Ga2SeS (P-6m2): biaxial strain in the (0001) plane required for a given maximum zone-centre phonon frequency without LO shift

The biaxial strain in the (0001) plane at which the maximum zone-centre phonon frequency without LO shift of Ga2SeS (P-6m2) equals 340.6 cm⁻¹, to within 0.5 cm⁻¹, is found by calculations in VASP 6.6.1 with PBE+D3(BJ). Admissible settings: -1.5, -1, -0.5 and 0 %. No intermediate values can be computed.

At −1.5 %, the first run yields 350.5 cm⁻¹. The first run lies at a limit of the range, and its result is too high. Only one direction is left. The run at −0.5 % gives 344.0 cm⁻¹. A straight line through the last two runs reaches the target at about +0.02 %. The nearest available setting is 0 %, which gives 340.4 cm⁻¹. This meets the target 340.6 cm⁻¹ within the tolerance. The search ends, having taken three runs.